Finding the share of Ge replaced by Si that gives Ge (P4_32_12) a wanted band gap

We want the band gap of Ge (P4_32_12) to be 1.109 eV, within 0.040 eV, and vary the share of Ge replaced by Si to get there. The calculations use LDA+SOC in GPAW 26.7.0. Before these calculations, the structures had been relaxed with r2SCAN. Only the following settings can be run: 0, 33.3, 50, 75 and 100 %.

Starting at 50 %, the value comes out as 0.759 eV.

Too low. One run alone does not tell which way to move, so a second run follows at 0 %, giving 0.305 eV.

Drawing a straight line through the last two points puts the target near 89 %. We run at 100 %, the closest setting, and get 1.087 eV.

The result falls within the tolerance. No further runs are needed.